This search looks for the strain along [0001] under uniaxial stress that gives Ga2SbAs (R3m) a uniaxial stress of -2.782 GPa, within 0.300 GPa. All runs use MACE-MPA-0 in MACE 0.3.16. Calculations can be done for -3, -1.5, +1.5 and +3 % and for no other settings.

First setting +1.5 %. The value comes out as 1.328 GPa. More stretching needs more tensile stress. The value so far is too high. So -3 % is tried next. It gives -2.837 GPa. This lies within the tolerance. The search ends.